## Tuning the minimum direct gap of GaIn7Te4Se4 (Pm) by strain along [100] under uniaxial stress

The question is which strain along [100] under uniaxial stress brings the minimum direct gap of GaIn7Te4Se4 (Pm) to 0.441 eV, with a tolerance of 0.010 eV. It is answered with r2SCAN+D3(BJ) calculations in VASP 6.6.1. No runs can be made at settings other than -2, -1, 0, +1 and +2 %.

The first run, at 0 %, gives 0.492 eV. A second run at −2 % is needed to establish the direction, since the first value is too high. It gives 0.594 eV. A straight line through the last two runs reaches the target at about +1.0 %. The nearest available setting is +1 %, which gives 0.437 eV. This is within the tolerance, and the search ends here.